The aim was to find the uniaxial strain along z at which the volume per atom of Si (diamond) reached 19.58 Å³, within 0.03 Å³. Calculations with r2SCAN in the unnamed plane-wave code were used to answer this. Only the settings -3, -2.5, -2, -1.5, -1, -0.5 and 0 % were available for the runs.

At −1.5 %, the first run gave 19.87 Å³. The run left the value too high. As stretching a crystal usually gives it more volume, the setting was moved to −2 %, and the result was 19.77 Å³. A straight line through the last two runs reached the target at about −2.95 %. The nearest setting available was −3 %, which gave 19.57 Å³. With the result within the tolerance around the target of 19.58 Å³, the search was complete after three runs.